The question is which strain along [010] under uniaxial stress gives ZrHfTi2O8 (C222) a band gap of 2.250 eV, within 0.010 eV. It was answered by calculations with PBE in CP2K. Structures were relaxed with r2SCAN first, and the properties were then calculated on those fixed structures with a different method. Calculations are available only at the following settings: -3, -1.5, 0, +1.5 and +3 %.

At 0 %, the starting point, the result is 2.215 eV. The result lies below the target. To learn which way to move, a second run was made at +1.5 %, and it gives 2.271 eV. The search ends without a match. Settings 0 % and +1.5 % sit next to each other and bracket the target of 2.250 eV, yet both miss it by more than the tolerance. Of the two, +1.5 % comes closest at 2.271 eV, and linear interpolation puts the target at roughly +0.9 %.